Finding the biaxial strain in the (0001) plane that gives Ta2Nb3C5 (R-3m) a wanted strain normal to the plane

At which biaxial strain in the (0001) plane does the strain normal to the plane of Ta2Nb3C5 (R-3m) reach 0.6 %, within 0.1 %? This is answered with PET-OMat-S calculations in UPET 0.3.1. The calculations are limited to -1, -0.5, +0.5 and +1 %, and no other settings are possible.

Starting at −1 %, the value comes out as 0.9 %. Current value: too high. Because a crystal that is stretched in a plane usually gets thinner across it, the search moves toward −0.5 %. Result: 0.4 %. The best that the available settings offer is −0.5 %, with 0.4 %, and that is still outside the tolerance. The target 0.6 % lies between the results for the neighbouring settings −1 % and −0.5 %. A straight line through those two results crosses the target at about −0.70 %.